## Crystals that contain tin: selection by formation energy

The aim is to find which of 14 crystals that contain tin has a formation energy of −0.48 eV/atom, within 0.10 eV/atom. The formation energy is calculated with PBEsol in ABINIT 10.8.3, one candidate at a time.

Before the search, the mean atomic mass of all candidates is known. The values are given below.

| candidate | structure | mean atomic mass (u) |
|---|---|---|
| SiSn | P-6m2 | 73 |
| HfGe2SnO8 | I-4 | 48 |
| SnSiO4 | P2_1/c | 35 |
| TiGe2SnO6 | Fm-3m | 41 |
| TiSnSe4O12 | P-1 | 37 |
| HfSnPb2O6 | P4mm | 81 |
| SiSn | wurtzite | 73 |
| Si2GeSn3N8 | Pm | 43 |
| VSnS4 | Cmmm | 50 |
| TaSiSnC | Pmm2 | 85 |
| GeSnS2 | Cm | 64 |
| SnPb6S7 | R-3 | 113 |
| ZrGeSnC | P3m1 | 74 |
| Si3SnO8 | C2/m | 28 |

Earlier results for crystals that contain tin show that those with a higher mean atomic mass mostly have a higher formation energy. This guides the choice of candidates.

1. The search begins with ZrGeSnC, and the calculation gives 0.40 eV/atom.
2. The value exceeds the target. The next choice is VSnS4, which has a lower mean atomic mass of 50 u, and the calculation gives −0.48 eV/atom.

This is close enough to the target of −0.48 eV/atom, and the search among the crystals ends here.